Using VASP with r2SCAN, we look for the pressure at which the lattice parameter a of ZrHf2O6 (Immm) comes to 3.5372 Å, to within 0.0020 Å. Sampling is restricted to 0, 3, 6 and 9 GPa, with nothing in between.

The search begins at 6 GPa, with a result of 3.5480 Å.

The value so far is too high. Since pressure usually shortens the lattice parameters, the next run moves to 9 GPa, which gives 3.5363 Å.

This falls within the tolerance, so the search for 3.5372 Å ends with two runs.